Search among films that contain bromine for a given electron affinity

Which of 9 films that contain bromine has an electron affinity of 3.99 eV, within 0.10 eV? Candidates are calculated one after another with PBE0@PBE, run in GPAW 26.7.0. The crystal structures had been relaxed with a different method, r2SCAN, before these calculations. Values of band gap from earlier calculations are given for each candidate in the table below.

```
candidate       crystal structure    film  band gap (eV)
Mg4PBr5(10-10)              P-62m   6.8 Å            4.2
BaBr2(001)                   Pnma  14.8 Å            6.3
PbSbS2Br(100)                C2/m   6.8 Å            1.9
RbBrO3(11-20)                 R3m   9.2 Å            6.6
Cs2SnBr6(111)               Fm-3m   6.2 Å            3.7
Na3BrCl2(110)              I4/mmm   8.6 Å            6.7
SrBrF(100)                 P4/nmm   4.2 Å            6.6
Rb2SnBr6(111)               Fm-3m   6.1 Å            3.6
RbBr(110)               rock salt   7.4 Å            5.4
```

The choice was guided by earlier results for films that contain bromine: where the band gap is larger, the electron affinity is mostly smaller.

The search starts with SrBrF(100), for which an electron affinity of 1.69 eV is obtained. The value lies below the target. A smaller band gap is therefore sought, and Rb2SnBr6(111), at 3.6 eV, gives 4.02 eV. The crystal sought has been found.